## Finding a match for a given band gap in crystals of space group R3m that contain sulfur

Which of these 11 crystals of space group R3m that contain sulfur has a band gap of 0.16 eV, within 0.04 eV? We calculate the band gap one candidate at a time, using LDA in SIESTA. Candidates and their known mean atomic mass:

```
candidate,mean atomic mass (u)
ZnPbSeS,95.90
TaS2,81.69
Zn2HgS3,71.25
As4Te3S3,77.87
InAuTeS,117.86
Al2SeS,41.25
Hg5TeSe2S2,135.26
Zn5TeSe2S2,67.66
GeSnTeS,87.75
Na2Li2SeS,28.48
Cd5TeSe2S2,91.17
```

Guide for the choice: among crystals of space group R3m that contain sulfur, a higher mean atomic mass has mostly come with a smaller band gap in earlier results.

The first run is on Zn5TeSe2S2. It gives 0.35 eV.

Too high, so we look for a higher mean atomic mass. As4Te3S3 has 77.87 u. It gives 0.19 eV.

This crystal fits the target 0.16 eV. The search ends here, after two runs.